### Crystals of four elements: a search by band gap

The question is which of 9 crystals of four elements has a band gap of 0.655 eV, to within 0.100 eV. To answer it, we calculate the band gap candidate by candidate, using PBEsol in Quantum ESPRESSO. For every candidate, the mean atomic mass is known in advance:

```
candidate	structure	mean atomic mass (u)
ZnSiCS	P3m1	34
YSc3B2N6	Cm	27
SrMgTi2O6	I4mm	30
Ta3Nb3Co2S12	P321	66
SrZrAl2O6	I-42m	33
Li2CdGeTe4	I-42m	89
Cd5HgTeSe5	P3m1	107
HfTiV2Si4	R3m	55
CuAgAuSn	P3m1	122
```

Earlier results for crystals of four elements show that those with a higher mean atomic mass mostly have a smaller band gap. We use this to guide our choice.

First we calculate SrMgTi2O6 and get a band gap of 2.530 eV. Since the result is too high, the next candidate should have a higher mean atomic mass. We take Li2CdGeTe4 (89 u) and get 0.687 eV. We have found our crystal, so the search is finished.